The task is to find, among 11 crystals of space group C2/m that contain oxygen, a crystal with a density of 8.841 g/cm³, within 0.200 g/cm³. The density is computed for one candidate after another, using PBE in VASP.

We already have the mean atomic mass for each crystal. It is shown in the table.

| candidate | mean atomic mass (u) |
|---|---|
| In2Ge2O7 | 44.3 |
| Ho2O | 115.3 |
| CdSb2O4 | 60.0 |
| TaNb2O5 | 55.8 |
| O | 16.0 |
| Mg3Cd2O5 | 37.8 |
| PbO2 | 79.7 |
| Y2Si3O | 46.3 |
| MgZn4O | 50.3 |
| Hf2NbO2 | 96.4 |
| TaAlO4 | 45.3 |

Among crystals of space group C2/m that contain oxygen, a higher mean atomic mass mostly goes with a higher density. This is known from earlier results. It helps us choose the next candidate.

First we take TaNb2O5. Its density is 7.879 g/cm³. We are below the target. We therefore move to a higher mean atomic mass. The candidate PbO2 has 79.7 u and gives 8.856 g/cm³. This lies within the tolerance. The search therefore stops at this crystal.